The task is to find the biaxial strain in its plane at which Cu2WSe2S2 (single layer) has a minimum direct gap of 2.477 eV, within 0.006 eV. The runs use GLLB-SC in GPAW 26.7.0. The geometries come from an earlier relaxation with PBE. The set of possible settings is fixed. It consists of -1.6, -0.8, 0, +0.8 and +1.6 %.

A first calculation at +0.8 % yields 2.576 eV.
This is too high. One run does not show the direction. A second run at −0.8 % gives 2.517 eV.
By a linear estimate the target lies near −1.88 %. The nearest setting available is −1.6 %. Result: 2.478 eV.
This lies within the tolerance. The search ends.